Biaxial strain in the (100) plane needed to reach a target volume per atom in Pb3TeSe2 (C2/c)

For Pb3TeSe2 (C2/c), the question is which biaxial strain in the (100) plane gives a volume per atom of 31.580 Å³, within 0.040 Å³. Calculations with PBE, run in VASP 6.6.1, are used to answer it. Calculations are available only at the following settings: -2.4, -1.6, -0.8 and 0 %.

Run one is made at 0 %. It gives 31.834 Å³. Because stretching a crystal usually gives it more volume, a result that is too high tells us which side to search on. The next run uses -0.8 % and gives 31.587 Å³. The value of 31.587 Å³ at -0.8 % meets the target of 31.580 Å³, so the search is complete after two runs.